The question is this. Which of 12 crystals of 5 elements has an effective electron mass of 0.45 mₑ, within 0.02 mₑ? The effective electron mass is calculated for one candidate at a time, with PBEsol in VASP. Earlier calculations give the band gap for every candidate. The following table lists them.

```
candidate      structure  band gap (eV)
ZrTiSnPb3O9           Cm          2.514
Y3Al2GaIn2N8          Cm          1.258
ZnHgSnSe3S            P1          0.730
Sc4AlGa2BN8           P1          1.422
Cs2SnPbIBr5         Pmmm          0.654
RbCaCO3F           P-6m2          4.391
HfSi2Ge4SnO16       C2/m          2.131
Sc6Al3GaB2N12       P31m          2.243
LaScAl4Bi2O12      P-42m          2.531
MgZnCd2Te3S           P1          1.075
KCdHCO3            P-6m2          1.266
Na6Te2ClO8F        Fm-3m          2.813
```

Among crystals of 5 elements, a larger band gap mostly goes with a larger effective electron mass. We use this to guide the search.

First, MgZnCd2Te3S is calculated. Its effective electron mass is 0.11 mₑ. The value is too low. A larger band gap is called for, so ZrTiSnPb3O9 comes next (2.514 eV). The result is 0.36 mₑ. A straight line through the last two results puts the target at a band gap of about 3.032 eV. Of the remaining candidates, Na6Te2ClO8F comes nearest, at 2.813 eV. It gives 0.57 mₑ. On a linear estimate, the target corresponds to a band gap of about 2.642 eV. The nearest remaining candidate is LaScAl4Bi2O12, with a band gap of 2.531 eV. It yields 0.43 mₑ. The result matches the target of 0.45 mₑ. This crystal is the one sought.